We look for the biaxial strain in the (11-20) plane at which Zn2In2CdO6 (R3m) has an effective hole mass of 0.930 mₑ. A deviation of up to 0.020 mₑ is accepted. Each run is a PBE calculation with CP2K 2026.2. All calculations start from structures relaxed with PBEsol. Runs are only possible at -1.6, -0.8, 0, +0.8 and +1.6 %.

Starting point: 0 %. This gives 0.999 mₑ.

The value is above the target. To find the direction, a second run is made at −1.6 %. The result is 1.153 mₑ.

A straight line through the last two runs reaches the target at about +0.72 %. The nearest available setting is +0.8 %, which gives 0.943 mₑ.

This value is close enough to the target of 0.930 mₑ. The search took three runs.